We search 12 crystals of three elements for one with a shear modulus of 33.77 GPa, within 4.00 GPa. Each candidate is calculated in turn with PET-OMat-S in UPET 0.3.1.

From earlier calculations, the candidates have the following volumes per atom.

```
candidate,volume per atom (Å³)
In5Sb4As (R3m),35.15
Sc3InN4 (P4/mmm),11.93
MgPbS2 (P4/mmm),23.16
Li2GeTe3 (Imm2),31.05
WMoO6 (Fm-3m),14.12
MnZnPd2 (Pmmm),14.77
ZrTa3C4 (Pmm2),12.05
HfWO5 (C2/m),14.52
Ni3Si2Ge (P2_1/m),12.15
LiFeN (P6_3mc),10.72
TiCoSn (P6_3/mmc),15.70
AlWMo (I4mm),15.70
```

Earlier work on crystals of three elements shows that their shear moduli mostly fall as their volumes per atom grow, so the volume per atom of a candidate is a fair guide to its shear modulus.

1. Our first choice is WMoO6, with a result of 118.09 GPa.
2. Too high, so we pick a larger volume per atom. For Li2GeTe3, with 31.05 Å³, we get 7.15 GPa.
3. The result is below the target. Next is MgPbS2, with a smaller volume per atom of 23.16 Å³, which gives 34.45 GPa.

This crystal meets the target of 33.77 GPa, so the search stops after three runs.